## The strain normal to the plane of CuI (zinc blende) as the biaxial strain in the (111) plane is varied

The aim was a strain normal to the plane of 0.869 % for CuI (zinc blende), within 0.200 %, by varying the biaxial strain in the (111) plane. Calculations used PET-MAD-S 1.6 in UPET 0.3.1. Only -2, -1, +1 and +2 % are available as settings for the runs.

Starting at -2 %, we obtain 1.728 %.

It is known that a crystal that is stretched in a plane usually gets thinner across it. The result so far was too high, so the next setting was -1 %. This gave 0.786 %. This lies within the tolerance, which ends the search after two runs.